Choosing the strain along [001] under uniaxial stress that gives Zr2Hf3TiN6 (C2/m) a wanted volume per atom

This search concerns Zr2Hf3TiN6 (C2/m) and its volume per atom. The target is 11.34 Å³, with a tolerance of 0.01 Å³. The setting to vary is the strain along [001] under uniaxial stress, and the runs use PBEsol in VASP 6.6.1. We can run calculations at the following settings only: 0, +1.2, +2.4 and +3.6 %.

The first run is at 0 %. It gives 11.22 Å³.

The last value was too low. It is known that stretching a crystal usually gives it more volume. We therefore try +2.4 %. With this setting the result is 11.34 Å³. This meets the target. At +2.4 %, the value is 11.34 Å³.